# Biaxial strain in the (010) plane as a control parameter for the density of BaSrRu2O6 (Amm2)

The question addressed here is at which biaxial strain in the (010) plane the density of BaSrRu2O6 (Amm2) reaches 6.574 g/cm³, within 0.008 g/cm³. It is answered by SevenNet-l3i5 calculations in SevenNet. Calculations can be carried out only at -0.5, 0, +0.5 and +1 %.

Starting at 0 %, the calculation returns 6.622 g/cm³. The current value is too high. It is known that stretching a crystal usually lowers its density. The search therefore moves to +1 %, which yields 6.522 g/cm³. From a linear estimate based on the last two runs, the target lies at about +0.48 %. The next run is therefore made at +0.5 %, the nearest available setting, and gives 6.572 g/cm³. The target, 6.574 g/cm³, is thus reached within the tolerance after three runs.

For reference, the runs described above are tabulated below in the sequence in which they were carried out.

| strain (%) | density (g/cm³) |
|---|---|
| 0 | 6.622 |
| 1 | 6.522 |
| 0.5 | 6.572 |